We want the pressure at which InBi3S6 (R3m) has a lattice parameter a of 3.9634 Å, within 0.0010 Å. To find it, runs are made with rev-vdW-DF2 in VASP 6.6.1. A run may be requested at 0, 0.5, 1 and 1.5 GPa, but not at any other setting.

The first run, at 0 GPa, gives 3.9805 Å.

So far the result is too high. Given that pressure usually shortens the lattice parameters, the setting on the side indicated is 0.5 GPa, and it yields 3.9720 Å.

A straight line through the last two runs reaches the target at about 1.01 GPa. The nearest available setting is 1 GPa, which gives 3.9636 Å.

Since this is close enough to 3.9634 Å, the search ends at this point.